### Density of AlGaIn2As4 (Pm) as a function of biaxial strain in the (010) plane

For AlGaIn2As4 (Pm), the biaxial strain in the (010) plane is varied until the density is within 0.008 g/cm³ of 4.911 g/cm³. The runs use PBE in VASP. Only the following settings can be computed: 0, +0.75, +1.5 and +2.25 %.

Starting at +0.75 %, the result is 4.857 g/cm³.

The last result is too low. Given that stretching a crystal usually lowers its density, the search moves to 0 %. This setting yields 4.907 g/cm³. The value falls inside the tolerance, which ends the search.